# Reaching a target volume per atom in SiSn (P-6m2) by adjusting the share of Sn replaced by C

Using r2SCAN in VASP, we look for the share of Sn replaced by C that brings the volume per atom of SiSn (P-6m2) to 10.894 Å³, with a tolerance of 0.700 Å³. The available settings are limited to 0, 33.3, 66.7, 83.3 and 100 %.

Our first try is at 83.3 %, which gives 12.668 Å³. That is too high, and a single run doesn't tell us which way to go, so a second run is made at 33.3 %. It gives 20.087 Å³.

From a straight line through the previous two runs, the estimate is about 95 %. The next run is at 100 %, as near to it as we can get, giving 10.934 Å³. The result is close enough to the target, so we are done after three runs.